At which strain along [100] under uniaxial stress does the uniaxial stress of BaTiO3 (P4mm) reach 3.28 GPa, within 0.30 GPa? SevenNet-l3i5 calculations in SevenNet 0.13.0 answer this. Calculations are available only at -2, -1, +1 and +2 %.

First run: +1 %, giving 1.73 GPa.
So far the value is too low. It is known that more stretching needs more tensile stress. Accordingly +2 % is tried next and yields 3.38 GPa.
This value is close enough to 3.28 GPa, so no further runs are needed. Total: two runs.